Runs with MACE-MPA-0 in MACE are used to find the biaxial strain in the (001) plane at which Ti7IrSi8 (Pm) reaches a density of 5.422 g/cm³. A deviation of up to 0.004 g/cm³ is accepted. The runs are limited to -1, -0.5, 0, +0.5 and +1 %.

A run at 0 % comes first. It gives 5.381 g/cm³. The current value is too low. The next setting follows from physics, because stretching a crystal usually lowers its density. We choose −1 %. It yields 5.425 g/cm³. This falls within the tolerance of the target value, 5.422 g/cm³. The search ends after two runs.